Goal: find the biaxial strain in the (001) plane at which the volume per atom of Al2GaBP4 (Pm) reaches 18.606 Å³, within 0.040 Å³. Calculations with PBE in VASP answer this. We can run at -2, -1, 0, +1 and +2 %, nothing in between.

At +2 % the result is 18.794 Å³. Next run: 0 %, chosen because the value is too high and stretching a crystal usually gives it more volume. It gives 18.373 Å³.

A straight line through the last two runs reaches the target at about +1.1 %. The nearest available setting is +1 %, which gives 18.585 Å³. This is within the tolerance, so the search ends.